Among 9 crystals of space group R3m that contain sulfur, one is sought whose band gap lies within 0.06 eV of 1.38 eV. Each candidate is calculated in turn with PBE in CP2K. The structures used here come from an earlier relaxation carried out with PBEsol.

The mean atomic mass of each candidate is already known and is listed below.

| candidate | mean atomic mass (u) |
|---|---|
| Cd6Hg2Se5S3 | 97.92 |
| Zn4Cd3Se3S4 | 68.85 |
| Zn3Cd2Te2S3 | 77.23 |
| Cd5SeS4 | 76.93 |
| Pb5Te2Se2S | 148.12 |
| Hg5SeS4 | 121.02 |
| Zn5Se2S3 | 58.10 |
| Zn5SeS4 | 53.41 |
| CdZnS2 | 60.48 |

Earlier work on crystals of space group R3m that contain sulfur shows that a higher mean atomic mass is mostly found together with a smaller band gap, and this is used to direct the search.

The calculation of Pb5Te2Se2S, as first candidate, yields 0.27 eV. Too low. Moving to a lower mean atomic mass, the search takes Cd6Hg2Se5S3, whose mean atomic mass is 97.92 u, and obtains 0.00 eV. Against the rule of thumb, Cd6Hg2Se5S3 lies further from the target than before. The mean atomic mass evidently does not decide the matter alone, and the search goes on. Since the value lies below the target, Zn5SeS4 is chosen for its lower mean atomic mass of 53.41 u. Its result is 1.63 eV. The last two results, taken on a straight line, point to a mean atomic mass of about 60.24 u. The next candidate is therefore CdZnS2 (60.48 u), giving 1.37 eV. This is the crystal that was sought, and the search ends.